Which shear strain between [1-100] and [0001] brings the mean nearest-neighbour distance of Hf3Nb2CN4 (R-3m) to 2.172 Å, within 0.002 Å? Calculations with PBEsol in the unnamed code can answer this. Runs are possible at 0, +1.8, +3.6 and +5.4 % and at no other settings.

At 0 %, the calculation gives 2.221 Å. With the first run at the end of the available range giving a value that is too high, all remaining settings lie on one side of it. Of these, +3.6 % is tried next and gives 2.189 Å. A straight line through the last two runs reaches the target at about +5.5 %. The nearest available setting is +5.4 %, which gave 2.173 Å. The result is within the tolerance, which ends the search after three runs.